Finding the biaxial strain in the (001) plane at which ZnO (zinc blende) reaches a target volume per atom

We search for the biaxial strain in the (001) plane at which the volume per atom of ZnO (zinc blende) equals 11.870 Å³ within 0.010 Å³, using Tersoff in LAMMPS. Runs can only be done at -1.2, 0, +1.2 and +2.4 %. Nothing in between is available.

The search begins at +2.4 %, with a result of 11.902 Å³.

The value so far is too high. Since stretching a crystal usually gives it more volume, the next run moves to 0 %, which gives 11.792 Å³.

A straight line through the two latest runs crosses the target at about +1.7 %. The run at +1.2 %, nearest to this, gives 11.869 Å³.

This lies within the tolerance, and the search ends.